### Biaxial strain in the (0001) plane and the band gap of Ba2TlPCl2 (P-6m2)

This section asks one question. What biaxial strain in the (0001) plane gives Ba2TlPCl2 (P-6m2) a band gap of 1.176 eV, within 0.010 eV? Runs with HSE06@PBE in GPAW settle it. A separate relaxation with r2SCAN gave the crystal structures used here. Only the settings 0, +1.5, +3 and +4.5 % are available for runs.

The first run, at +4.5 %, gives 0.986 eV. The search started from an extreme setting. That run gave a value that was too low. All remaining settings therefore lie on one side. The next choice was +3 %, which gave 1.078 eV. The last two runs define a straight line. It meets the target near +1.4 %. The nearest setting we can use is +1.5 %, which gives 1.175 eV. This is within the tolerance, and the search ends.

The table shows the full set of runs in their original order.

```
strain (%)  band gap (eV)
4.5                 0.986
3                   1.078
1.5                 1.175
```